The question here is at which biaxial strain in the (0001) plane the volume per atom of Ga2PN (P3m1) comes to 16.568 Å³, to within 0.080 Å³. Calculations with PBE in VASP 6.6.1 are used to find it. Calculations can be run only at the settings -3, -1.5, 0, +1.5 and +3 %.

A first run at 0 % gives a value of 16.139 Å³. The result is too low. Physics helps with the next choice here: stretching a crystal usually gives it more volume. Following this, we move to +1.5 %, which gives 16.520 Å³. With this, the target of 16.568 Å³ is met within the tolerance, and we stop.